**Finding a crystal with a given formation energy among crystals that contain potassium**

Suppose we want a crystal with a formation energy of -1.940 eV/atom, give or take 0.050 eV/atom, among 12 crystals that contain potassium. We calculate the formation energy of the candidates one by one with PBE+U, using VASP 6.6.1.

For each candidate we already know the mean atomic mass, as the following table shows.

```
candidate    structure  mean atomic mass (u)
K3VB2O6           Pnnm                  23.8
K2Fe2As2O9         P-1                  32.2
K4Fe3NiF12       Im-3m                  30.5
KMnBe3F9         P-6c2                  20.9
RbKFeO2     P2_12_12_1                  42.5
K2NaGdCl6        Fm-3m                  47.1
K2MnSe2O6         R-3m                  35.2
K3MgNi2F9       P4/mmm                  28.7
K3V2SbO6          C2/m                  36.4
K2VSi3O9            R3                  23.8
KNaVF5            Cmcm                  26.0
KMnCrO4           Pnma                  30.0
```

Among crystals that contain potassium, earlier results show that the formation energy is mostly higher when the mean atomic mass is higher. This guided which candidate we tried. First we calculate KNaVF5, which gives -3.099 eV/atom. We need to bring the value up, so the next crystal should have a higher mean atomic mass. We pick RbKFeO2 (42.5 u) and get -1.474 eV/atom. Drawing a straight line through the last two results, we expect the target near a mean atomic mass of 37.8 u. The closest remaining candidate is K3V2SbO6 (36.4 u), which yields -2.004 eV/atom. After three runs, the search ends without a match. The results so far and the rule that guided the search indicate that the crystal we want should have a mean atomic mass between 36.4 u and 42.5 u. None of the candidates left untried falls in that range, however. The closest result came from K3V2SbO6, at -2.004 eV/atom.